Which of the 13 crystals that contain iron has a density of 7.33 g/cm³, to within 0.10 g/cm³? Calculations with PET-OMAD-S in UPET 0.3.1 answer this, taking one candidate at a time.

The following table gives the known mean atomic mass of all candidates.

```
candidate              mean atomic mass (u)
FeTeSe (Pmn2_1)                          87
FeSbS (P2_1/c)                           70
Zn13Fe (C2/m)                            65
FeS2 (Pa-3)                              40
HfFeSe (half-Heusler)                   104
FeCoAs2 (Pmn2_1)                         66
Nb2FeRuSb2 (P-4m2)                       98
FeNi2O4 (spinel)                         34
FeAsS (P2_1/c)                           54
InFePN (Pmm2)                            54
FeTe2 (Pnnm)                            104
Fe2GeSeS2 (Pc)                           55
FeSi (P2_13)                             42
```

Among crystals that contain iron, a higher mean atomic mass has in earlier results mostly gone with a higher density. The choice of candidates follows this rule.

Calculation begins with InFePN, which gives 5.93 g/cm³. The value is below the target, which calls for a higher mean atomic mass. FeSbS, at 70 u, gives 7.27 g/cm³. This is the crystal sought. The search is complete after two runs.